### Finding the share of O replaced by S that gives YAuO2 (R-3m) the volume per atom we want

We now use the unnamed code and r2SCAN to find out at what share of O replaced by S the volume per atom of YAuO2 (R-3m) comes to 20.59 Å³, allowing a tolerance of 0.50 Å³. Runs are possible at 0, 25, 50 and 100 %, and at no other settings in between or beyond these.

At 100 %, the first run comes out at 26.71 Å³. Our first run sat at one end of the range of settings, and the value it gave was too high. The only way forward is towards the other end, so we try 50 % next and obtain 20.56 Å³. This is within the tolerance, so the search ends here.